I was looking for one among 10 crystals that contain nitrogen with a band gap of 1.94 eV, to within 0.08 eV. Each candidate was calculated in turn in VASP 6.6.1 using PBEsol.

Earlier calculations had given the mean nearest-neighbour distance for every candidate, listed below.

```
candidate	structure	mean nearest-neighbour distance (Å)
MgInSiN3	Cc	1.8591
SiGePbN4	I2_12_12_1	1.8187
SiGe5N8	F-43m	1.8831
YScIn2N4	P4mm	2.2602
Sc4GaN5	R-3m	2.2056
Nb4CrC2N3	P-6m2	2.1664
GaSiCN	P3m1	1.8564
SrTaNO2	Pmc2_1	2.0893
Y2ScAlN4	Cmmm	2.2215
TaNb3N4	C2/c	2.1855
```

In earlier results for crystals that contain nitrogen, the band gap was mostly smaller when the mean nearest-neighbour distance was larger, which I used to pick the next candidate.

The first candidate was SrTaNO2, and its band gap came out as 1.09 eV. The result fell short, so the next pick was SiGe5N8, which has a smaller mean nearest-neighbour distance (1.8831 Å). That gave 1.91 eV. The result was within the tolerance, so the search among the crystals ended here after two runs.